# Screening of films that contain yttrium for a target value of band gap

Among 8 films that contain yttrium, a crystal with a band gap of 0.786 eV ± 0.100 eV is sought. Candidates are calculated one after another using the unnamed plane-wave code at the r2SCAN level. The following values of mean nearest-neighbour distance were taken from earlier calculations on the candidates.

```json
[
  {"candidate": "YScPb(100)", "crystal structure": "I4/mmm", "film": "6.7 Å", "mean nearest-neighbour distance (Å)": 3.128},
  {"candidate": "YSc3Ga2In3N9(010)", "crystal structure": "–", "film": "7 Å, Ga at the surface", "mean nearest-neighbour distance (Å)": 2.181},
  {"candidate": "Y2GaInN4(11-20)", "crystal structure": "R-3m", "film": "8.4 Å", "mean nearest-neighbour distance (Å)": 2.127},
  {"candidate": "YAlGa2N4(110)", "crystal structure": "–", "film": "8 Å, Y at the surface", "mean nearest-neighbour distance (Å)": 2.039},
  {"candidate": "Y4TaN5(110)", "crystal structure": "I4", "film": "15.8 Å", "mean nearest-neighbour distance (Å)": 2.216},
  {"candidate": "YTaO4(100)", "crystal structure": "P2_1", "film": "15.3 Å", "mean nearest-neighbour distance (Å)": 2.010},
  {"candidate": "Y3AlN4(11-20)", "crystal structure": "R-3m", "film": "8.3 Å", "mean nearest-neighbour distance (Å)": 2.174},
  {"candidate": "PaYO4(110)", "crystal structure": "I4_1/amd", "film": "3.8 Å", "mean nearest-neighbour distance (Å)": 2.148}
]
```

In earlier results for films that contain yttrium, the mean nearest-neighbour distance and the band gap mostly move in opposite directions: a larger mean nearest-neighbour distance goes with a smaller band gap. This trend is used in selecting the next candidate.

A first calculation for YTaO4(100) gave a band gap of 3.408 eV. To bring the value down, the search moved to a larger mean nearest-neighbour distance: Y4TaN5(110), with 2.216 Å, gave 0.000 eV. A linear estimate from the last two points places the target near a mean nearest-neighbour distance of 2.168 Å. The closest remaining candidate is Y3AlN4(11-20), at 2.174 Å, which yielded 0.879 eV. This crystal reproduces 0.786 eV within the tolerance and is therefore the one that was looked for.